## Transverse strain of NaFeAs (P4/nmm) as a function of strain along [001] under uniaxial stress

At which strain along [001] under uniaxial stress does NaFeAs (P4/nmm) attain a transverse strain of 0.363 %, to within 0.050 %? This was determined from PET-OMat-S calculations performed with UPET. Calculations are available only at the following settings: -2, -1, +1 and +2 %.

The first run, at -1 %, gives 0.264 %.
Because a crystal that is stretched in one direction usually shrinks across it, a value that is too low indicates on which side the target lies. The next run was therefore made at -2 % and yielded 0.534 %.
The search ends without a setting that meets the tolerance. The target of 0.363 % falls between the results obtained at -2 % and -1 %, which are adjacent among the available settings. The nearest value, 0.264 %, belongs to -1 %. A straight line between the two results would reach the target at about -1.4 %.